Runs with PBE in VASP 6.6.1 are used to find the biaxial strain in its plane at which the mean nearest-neighbour distance of PtSn2Se2S4 (single layer) equals 2.507 Å within 0.001 Å. Calculations are available only at the following settings: -1.6, -0.8, 0, +0.8 and +1.6 %.

A first calculation at 0 % yields 2.501 Å. So far the result is too low. It is known that stretching a crystal usually moves its atoms apart. The search therefore continues with +1.6 % and obtains 2.512 Å. The linear estimate from the last two runs is about +0.87 %. We take +0.8 %, the nearest setting available, and obtain 2.507 Å. Here the result meets the tolerance, and the search ends.